At which biaxial strain in the plane normal to [001] does the energy above the undeformed crystal of Pd (fcc) reach 1.4 meV/atom, within 0.4 meV/atom? I answer this with r2SCAN calculations in the unnamed plane-wave code. Available settings: -3, -2.5, -2, -1.5, -1 and -0.5 %. Calculations at other settings are not possible.

Starting at -1.5 %, I get 2.9 meV/atom. So far the result is too high. Because the energy rises as the crystal is deformed further, the next run used -0.5 %. It gives 0.3 meV/atom. Runs at -1.5 % and -0.5 % enclose the target, so I go to -1 %. It gives 1.3 meV/atom. This result lies within the tolerance of the target, and I stop after three runs.